Which of the crystals that contain cadmium has the wanted minimum direct gap

I looked for a minimum direct gap of 0.69 eV, within 0.04 eV, among 9 crystals that contain cadmium. Each candidate was calculated in turn, using r2SCAN+rVV10 in VASP. The structures were relaxed with rev-vdW-DF2 before these calculations. These are the known mean atomic masses of the candidates:

| candidate | structure | mean atomic mass (u) |
|---|---|---|
| CdSnO2 | P4mm | 66 |
| Mg2CdPbO4 | P4mm | 54 |
| CdPTe3 | R-3 | 105 |
| CdSnS2 | P-6m2 | 74 |
| CdSnO2 | Pm | 66 |
| BeCdH2F2 | Cmmm | 27 |
| CdSnO2 | Cm | 66 |
| CdSn3S4 | P4mm | 75 |
| CdSe | Cmcm | 96 |

The choice follows a trend seen for crystals that contain cadmium: where the mean atomic mass is higher, the minimum direct gap is mostly smaller. First up was CdSnO2 (P4mm). The result was 1.29 eV. The result was above the target. So I went to a higher mean atomic mass and chose CdSn3S4 (75 u). That gave 0.34 eV. A straight line through the last two results puts the target at a mean atomic mass of about 72 u. Of those left, CdSnS2 comes nearest, at 74 u. It gave 0.69 eV. This one fits, so I stopped here.